### Which pressure brings SiGeO4 (P6_3) to the target lattice parameter c?

Using PET-OMat-S in UPET 0.3.1, we look for the pressure at which SiGeO4 (P6_3) has a lattice parameter c of 8.7641 Å, give or take 0.0090 Å. Calculations are only available at the following settings: 0, 3, 6, 9 and 12 GPa.

The first run, at 0 GPa, gives 8.9474 Å. The value so far is too high. Since pressure usually shortens the lattice parameters, the next setting to try is 3 GPa, which gave 8.9082 Å.

From a straight line through the two latest points, the target should lie near 14.0 GPa. At 12 GPa, the nearest available setting, we get 8.7667 Å. With that, the result is within the tolerance and the search is done.